Which of 10 films that contain antimony has an electron affinity of 4.185 eV, to within 0.030 eV? We calculate the electron affinity one candidate at a time with LDA in SIESTA. Before these calculations, all structures had been relaxed with PBE. Here are the band gaps of the candidates, from calculations done before.

```
candidate          crystal structure    film  band gap (eV)
Ga3SbAs2(010)                   Imm2  12.6 Å           0.52
Ga3SbAsP(11-20)                 P3m1   6.2 Å           0.33
Al4GaSb5(11-20)                  R3m   8.8 Å           0.77
InSb(11-20)                 wurtzite   7.0 Å           0.74
AlGa2SbAs2(010)                   Cm   6.3 Å           0.23
AuGe2SbTe5(11-20)               P3m1   4.2 Å           0.26
Bi2Sb2Te5Se(010)                  Cm   6.4 Å           0.41
Al2SbP(010)                       Cm  10.4 Å           0.71
AlGa2Sb3(100)                   Imm2   4.4 Å           1.11
In5Sb2As3(100)                  Imm2   6.8 Å           0.46
```

Earlier results for films that contain antimony show that those with a larger band gap mostly have a smaller electron affinity. This guides the choice of candidates.

The first candidate is Al2SbP(010), and its electron affinity comes out as 4.540 eV.

The result is above the target. Next is Al4GaSb5(11-20), with a larger band gap of 0.77 eV, which gives 4.096 eV.

From the last two results, a linear estimate suggests a band gap of about 0.76 eV. We take InSb(11-20), the nearest remaining crystal at 0.74 eV, and get 4.274 eV.

We did not find the crystal we were looking for. The results and the guiding rule narrow the band gap down to the range from 0.74 eV to 0.77 eV, yet no untried candidate on our list sits inside it. Of everything computed, Al4GaSb5(11-20)'s value of 4.096 eV came closest.